At which pressure does the lattice thermal conductivity at 300 K of GaAlN2 (P-4m2) come to 193 W/(m K)? The answer is found by calculations with PBEsol in VASP 6.6.1. A deviation of up to 3 W/(m K) is accepted. Calculations are restricted to the settings 0, 4, 8, 12 and 16 GPa.

The first run is at 4 GPa. It gives 150 W/(m K). The target is higher than this result. A second point is needed to find the direction. At 0 GPa, the value is 132 W/(m K). A straight line through the last two runs reaches the target at about 13.6 GPa. The nearest available setting is 12 GPa. The run at 12 GPa gives 182 W/(m K). The last two results define a straight line. This line meets the target at about 14.6 GPa. The next run uses the nearest setting, 16 GPa, and gives 195 W/(m K). The target of 193 W/(m K) is reached within the tolerance. The search stops after four runs.